Screening crystals of two elements for a chosen effective hole mass

Out of 11 crystals of two elements, we wanted the one whose effective hole mass is 0.770 mₑ, give or take 0.040 mₑ. Each candidate was calculated in turn with rVV10, using the unnamed plane-wave code.

Here is the band gap of each candidate, taken from earlier calculations:

\begin{tabular}{lrr}
\hline
candidate & structure & band gap (eV) \\
\hline
BeCl2 & Ibam & 6.2 \\
SiGe & P3m1 & 0.5 \\
Ga2S5 & C2/m & 1.2 \\
Al2Se5 & C2/m & 1.1 \\
WO2 & P6\_3/mmc & 1.0 \\
PbBr2 & P6\_3mc & 2.2 \\
PtS2 & CdI2 type & 0.3 \\
MoSe2 & R3m & 0.8 \\
Sn2S3 & Pnma & 0.5 \\
C5Br4 & P2\_1/c & 1.7 \\
MoTe2 & P6\_3/mmc & 0.7 \\
\hline
\end{tabular}

Earlier results for crystals of two elements show that those with a larger band gap mostly have a larger effective hole mass. That gives a sensible way to choose which candidate to try.

1. Starting with SiGe, the calculated effective hole mass is 0.086 mₑ.
2. This is less than the target, which points toward a larger band gap. PbBr2, with 2.2 eV, gives 0.752 mₑ.

This is close enough to the target of 0.770 mₑ, so the search ends here, after two runs.